## Effect of share of As replaced by P on the mean nearest-neighbour distance of CdSnAs2 (I-42d)

We want the share of As replaced by P at which CdSnAs2 (I-42d) has a mean nearest-neighbour distance of 2.603 Å, to within 0.002 Å. The runs below use PBE in the unnamed plane-wave code. Keep in mind that the calculations are available at 0, 25, 50, 75 and 100 % and at no other settings.

Starting at 0 %, we obtain 2.668 Å. Starting from an extreme setting, the first result was too high. Settings on that side are exhausted by definition, so we move inward to 50 %. The result there is 2.597 Å. The runs at 0 % and 50 % fall on either side of the target. The next run, at 25 % between them, yields 2.608 Å. This search finds no acceptable setting. The results for the adjacent settings 25 % and 50 % lie on either side of 2.603 Å, and both fall outside the tolerance. 25 % is closer, with 2.608 Å. By linear interpolation, the target corresponds to roughly 36 %.